## Adjusting the mean nearest-neighbour distance of RuCS (Pmn2_1) by biaxial strain in the (100) plane

We want to find the biaxial strain in the (100) plane at which the mean nearest-neighbour distance of RuCS (Pmn2_1) comes to 1.81 Å, to within 0.01 Å, and use PET-MAD-S 1.6 calculations in UPET 0.3.1 for this purpose. We cannot choose the setting freely, because runs are possible only at -3.6, -2.4, -1.2 and 0 %.

The first run, at 0 %, gives 1.86 Å. As stretching a crystal usually moves its atoms apart, and the present value is too high, the search moves towards -1.2 %. With this setting we obtain 1.85 Å. That step was not large enough, although the direction was correct. At -2.4 %, further along, the result is 1.83 Å. From a straight line through the two latest points, the target should lie near -3.6 %. The closest setting available, -3.6 %, yields 1.81 Å. This is within the tolerance of the target, so the search ends here.